Mo2C (CdI2 type): finding the biaxial strain in the (10-10) plane that gives a chosen minimum optical phonon frequency

Which biaxial strain in the (10-10) plane brings the minimum optical phonon frequency of Mo2C (CdI2 type) to 173.34 cm⁻¹, within 1.00 cm⁻¹? Calculations with PET-OMAD-S, carried out in UPET 0.3.1, settle this. Calculations can be run only at the settings -1.5, -0.75, 0, +0.75 and +1.5 %.

The search starts at 0 %, where the value is 169.31 cm⁻¹.

The first result is too low. A second run at -0.75 % is needed to see the trend, and it gives 173.40 cm⁻¹. This meets the target of 173.34 cm⁻¹ within the tolerance. The search stops after two runs.